Screening crystals that contain vanadium for a target density

The goal was to identify which of 11 crystals that contain vanadium has a density of 9.6 g/cm³ to within 0.2 g/cm³. For this purpose, the density was calculated with PET-OMAD-S in UPET, one candidate after another.

The table below gives the known mean atomic mass for every candidate.

| candidate | mean atomic mass (u) |
|---|---|
| V5Ge3 (I4/mcm) | 59.1 |
| V5SiB2 (I4/mcm) | 38.1 |
| TaV (P2_1/m) | 115.9 |
| ZrVWC2 (R3m) | 70.0 |
| Ti2VC3 (Immm) | 30.5 |
| V3B3N8 (P-6) | 21.2 |
| V3Sn (P6_3/mmc) | 67.9 |
| TiVSi2 (Cmmm) | 38.7 |
| ScVO4 (I4_1/a) | 26.6 |
| V2AlRe (Heusler) | 78.8 |
| VAlC2 (P3m1) | 25.5 |

Among crystals that contain vanadium, earlier results indicate that a higher mean atomic mass is mostly accompanied by a higher density. This relation was used to select the next candidate.

We began with TaV, for which the calculation yields 12.5 g/cm³.

As the value lies above the target, the search continued with V2AlRe, which has a lower mean atomic mass of 78.8 u and gives 9.6 g/cm³.

The crystal thus meets the target of 9.6 g/cm³ within the tolerance and is the one the search was aimed at.